At what biaxial strain in the (110) plane does the mean nearest-neighbour distance of Zr3VC4 (Pm-3m) reach 2.2731 Å, within 0.0030 Å? To be settled by PET-OMat-S calculations in UPET. We are restricted to -2, -1, 0, +1 and +2 %. Any other setting cannot be run.

At +2 % the result is 2.3087 Å.

As the value is too high and stretching a crystal usually moves its atoms apart, the search moves to 0 %. This gives 2.2973 Å.

Still short of the target after the last step, so further in the same direction, to −1 %. Result: 2.2743 Å.

This is close enough to 2.2731 Å, so the search ends here, after three runs.